Target: a minimum direct gap of 0.36 eV, within 0.09 eV. Candidates: 13 crystals of four elements. Method: LDA in GPAW, one crystal per run. Previous calculations provide the volume per atom for every candidate:

<table>
<tr><th>candidate</th><th>volume per atom (Å³)</th></tr>
<tr><td>Sr2ScTaO6 (P4/mmm)</td><td>12.8</td></tr>
<tr><td>CuBiPCl (P3m1)</td><td>20.4</td></tr>
<tr><td>Al2InAsP2 (I-4m2)</td><td>22.3</td></tr>
<tr><td>Pb3TeSeS (P3m1)</td><td>28.0</td></tr>
<tr><td>Zn2Be2SeS3 (P3m1)</td><td>16.9</td></tr>
<tr><td>Al2GaAsP2 (P3m1)</td><td>20.8</td></tr>
<tr><td>MgSnSeS (R3m)</td><td>21.6</td></tr>
<tr><td>K2WGeF12 (Cmmm)</td><td>14.7</td></tr>
<tr><td>GaB2SbAs2 (P3m1)</td><td>17.6</td></tr>
<tr><td>CaTi2PbO6 (I-42m)</td><td>11.3</td></tr>
<tr><td>BaTi2PbO6 (Fm-3m)</td><td>12.0</td></tr>
<tr><td>YScTa2O8 (P2)</td><td>11.5</td></tr>
<tr><td>GePbTeSe (R3m)</td><td>26.4</td></tr>
</table>

We rely on a trend seen earlier for crystals of four elements: where the volume per atom is larger, the minimum direct gap is mostly smaller. This helps decide which candidate comes next. First up is Sr2ScTaO6, with a calculated minimum direct gap of 1.34 eV. Since the value is too high, the next choice is Zn2Be2SeS3, whose volume per atom of 16.9 Å³ is larger. It yields 2.41 eV. With Zn2Be2SeS3, the value moved further from the target, which the rule of thumb did not predict. Volume per atom alone is not enough, so we keep searching. To bring the value down toward the target, we try a larger volume per atom. GePbTeSe, at 26.4 Å³, gives 0.32 eV. This is close enough to the target, and the search among the candidates ends here after three runs.